Search over pressure for a target mean nearest-neighbour distance in TiVSi4 (F222)

Calculations with PBE in VASP were used to determine at which pressure the mean nearest-neighbour distance of TiVSi4 (F222) comes to 2.4958 Å, within 0.0010 Å. Runs are available at 0, 1.5, 3 and 6 GPa and at no other settings, which means the setting in question can only be one of these.

The first run, at 0 GPa, gives 2.5019 Å. It is known that pressure usually brings the atoms closer together. With the current value too high, this pointed the search toward 3 GPa, and the run there gave 2.4891 Å. A straight line through the last two runs reaches the target at about 1.4 GPa, so the nearest available setting, 1.5 GPa, is taken next and gives 2.4954 Å. After three runs, the setting 1.5 GPa gives 2.4954 Å and thus meets the target of 2.4958 Å.